## Matching a wanted elastic constant C13 within a set of crystals of space group R3m

Here we have 8 crystals of space group R3m. We want one whose elastic constant C13 is 16.20 GPa, give or take 0.60 GPa. The runs use PBE in Quantum ESPRESSO, one candidate at a time.

The mean nearest-neighbour distance of every candidate is known from earlier calculations. Here they are.

| candidate | mean nearest-neighbour distance (Å) |
|---|---|
| Al2AsP | 2.4098 |
| KScPBr | 2.8468 |
| CsScPBr | 2.9210 |
| Al4SbAsP2 | 2.4381 |
| GeS | 2.5526 |
| GeSe | 2.6707 |
| GeTe | 2.8488 |
| KNbS3 | 2.5135 |

We choose the next candidate with a rule from earlier results. For crystals of space group R3m, the elastic constant C13 is mostly lower when the mean nearest-neighbour distance is larger.

1. First we calculate GeS. Its elastic constant C13 is 23.25 GPa.
2. The result is too high. A crystal with a larger mean nearest-neighbour distance should help. We choose GeSe, at 2.6707 Å, and get 21.25 GPa.
3. This lies above the target. So we move to a larger mean nearest-neighbour distance. KScPBr has 2.8468 Å and gives 17.59 GPa.
4. Linear estimate puts the mean nearest-neighbour distance at about 2.9137 Å, so CsScPBr (2.9210 Å) is next. It gives 16.47 GPa.

So this is the crystal we were looking for.